Adjustment of biaxial strain in the (001) plane to reach a chosen band gap for HfNiSn (half-Heusler)

Calculations with TASK in GPAW 26.7.0 serve to establish the biaxial strain in the (001) plane at which HfNiSn (half-Heusler) attains a band gap of 0.45 eV, within 0.02 eV. Structural relaxation preceded the calculations and was carried out with PBEsol. The available runs are restricted to the settings 0, +1.2, +2.4 and +3.6 %.

The first run, at 0 %, gives 0.60 eV. Because the initial run was made at the extreme setting and its value was too high, the search could continue in one direction only. At +2.4 % the value is 0.42 eV. The results at 0 % and +2.4 % enclose the target. A run at the intermediate setting +1.2 % gives 0.51 eV. No setting meets the tolerance. The target of 0.45 eV lies between the results for the neighbouring settings +1.2 % and +2.4 %, but neither is close enough. The nearer of the two is +2.4 %, with 0.42 eV. Linear interpolation between the two results reaches the target at about +2.0 %.